## Screening films with (010) faces for a crystal with a given electron affinity

We search among 11 films with (010) faces for a crystal with an electron affinity of 4.1 eV, within 0.1 eV. We calculate the electron affinity for one candidate at a time with r2SCAN in GPAW 26.7.0. A preceding relaxation with PBE provides the crystal structures used here. The following table collects the band gap of each candidate as obtained in earlier calculations.

```
candidate,crystal structure,film,band gap (eV)
LiBC5(010),Amm2,11.5 Å,0.3
Al2Ga2InAs5(010),Cm,6.2 Å,0.7
GaInS3(010),Cm,7.7 Å,2.3
AlGaInAs3(010),Imm2,10.4 Å,1.1
Al3GaAs3P(010),Cm,4.0 Å,2.3
AlGaSbAs(010),Cm,4.2 Å,1.9
HfTiS4(010),Pc,12.4 Å,1.2
Si3GeSn2(010),Cm,"4.1 Å, H-capped",2.0
Li2ZrO3(010),C2/c,13.6 Å,3.4
Cu2SnS3(010),Cc,5.8 Å,0.2
HfSnO4(010),P2_1/m,7.0 Å,3.4
```

The choice of candidates follows a trend seen in earlier results for films with (010) faces. In these, a larger band gap usually comes with a smaller electron affinity. We start with Cu2SnS3(010) and obtain an electron affinity of 4.8 eV. The result lies above the target, which points to AlGaInAs3(010) with its larger band gap of 1.1 eV. It yields 4.1 eV. This crystal is therefore the one we look for, and the search ends.